Maximum atomic spin moment of MnFeNi2 (Pmmm) as a function of biaxial strain in the (100) plane

The question is what biaxial strain in the (100) plane brings the maximum atomic spin moment of MnFeNi2 (Pmmm) to 3.384 μB, give or take 0.006 μB. It is settled by PBE calculations in VASP. Calculations are limited to -2, -1, 0, +1 and +2 %.

At −2 %, the first calculation gives 3.255 μB. The first run used the setting at one end of the range, and its value was too low. Only settings on one side remain, so 0 % is next. It gives 3.332 μB. Drawing a straight line through the last two results puts the target near +1.4 %. At +1 %, the nearest available, the value is 3.367 μB. Right direction, too short a step. At +2 %, further on, the value is 3.395 μB. Closest result: +2 %, at 3.395 μB. It is still outside the tolerance. The target of 3.384 μB falls between the results for the neighbouring settings +1 % and +2 %, and a straight line between them reaches it at about +1.6 %. No setting fits.